**Choosing the biaxial strain in the (001) plane that gives Cd3Ni3Au2 (Pmmm) a target mean nearest-neighbour distance**

The task in this exercise is to find the biaxial strain in the (001) plane that brings the mean nearest-neighbour distance of Cd3Ni3Au2 (Pmmm) to 2.7557 Å, to within 0.0006 Å, using PBE as implemented in the unnamed plane-wave code. Calculations are available only at the following settings: -0.8, 0, +0.8 and +1.6 %.

A first calculation at 0 % returns 2.7508 Å. Recall that stretching a crystal usually moves its atoms apart. The value so far being too low, the next run takes +1.6 %, and the result is 2.7569 Å.

With the target between the values for 0 % and +1.6 %, we choose +0.8 % in between and find 2.7541 Å. No setting meets the target of 2.7557 Å. Its value falls between the results for +0.8 % and +1.6 %, which are neighbours, but both miss it. Of the two, +1.6 % comes closest at 2.7569 Å, and linear interpolation places the target at about +1.26 %.